# Searching among films that contain tellurium for a particular surface energy

My aim was a crystal with a surface energy of 0.36 J/m², within 0.03 J/m², chosen from 9 films that contain tellurium. I calculated each candidate's surface energy in turn with PET-MAD-S 1.6 in UPET. For each candidate, the mean nearest-neighbour distance is known from earlier calculations. Here are the values.

| candidate | crystal structure | film | mean nearest-neighbour distance (Å) |
|---|---|---|---|
| Cd2HgTe2S(010) | Imm2 | 8.9 Å | 2.664 |
| HfGeTe4(110) | Cmc2_1 | 7.7 Å | 2.709 |
| MgCdTeS(11-20) | P3m1 | 8.6 Å | 2.514 |
| InTe(100) | I4/mcm | 12.9 Å | 2.997 |
| FeTe2(001) | Pnnm | 9.7 Å | 2.478 |
| PtTeSe(11-20) | P3m1 | 9.8 Å | 2.507 |
| BaMo3Te3(0001) | P6_3/m | 4.6 Å | 2.773 |
| GeSnTe2(110) | P4/mmm | 12.2 Å | 2.843 |
| Ge5Te4S(010) | Cm | 8.3 Å | 2.646 |

To pick the next candidate, I leaned on a pattern seen in earlier results for films that contain tellurium: where the mean nearest-neighbour distance is larger, the surface energy is mostly lower. The search opens with MgCdTeS(11-20), whose surface energy turns out to be 0.29 J/m². The result is below the target, so I picked FeTe2(001), whose mean nearest-neighbour distance is smaller at 2.478 Å. It gives 1.06 J/m². By a straight line through the last two points, the target should lie at a mean nearest-neighbour distance near 2.511 Å. I chose PtTeSe(11-20) (2.507 Å) and got 0.98 J/m². After three runs, the search ends without a match. Going by the results so far and the rule I used to steer the search, the crystal I was after should have a mean nearest-neighbour distance between 2.507 Å and 2.514 Å. Yet none of the candidates I had not tried falls in that range. The closest I came was MgCdTeS(11-20), at 0.29 J/m².